### Finding the biaxial strain in the (001) plane that gives Si5GeN8 (Pm) a target in-plane stress

Calculations with PBE in VASP 6.6.1 are used to find the biaxial strain in the (001) plane at which Si5GeN8 (Pm) has an in-plane stress of 5.8 GPa, within 1.0 GPa. Runs are available only at the following settings: -3, -1.5, +1.5 and +3 %.

The first run, at -3 %, gives -14.0 GPa.

-1.5 % is chosen next because the value is too low and more stretching needs more tensile stress. The calculation returns -6.7 GPa.

Drawing a straight line through the last two results puts the target near +1.1 %. The next run uses +1.5 % and gives 6.2 GPa.

The run at +1.5 %, with 6.2 GPa, meets the target of 5.8 GPa. In total the search needed three runs.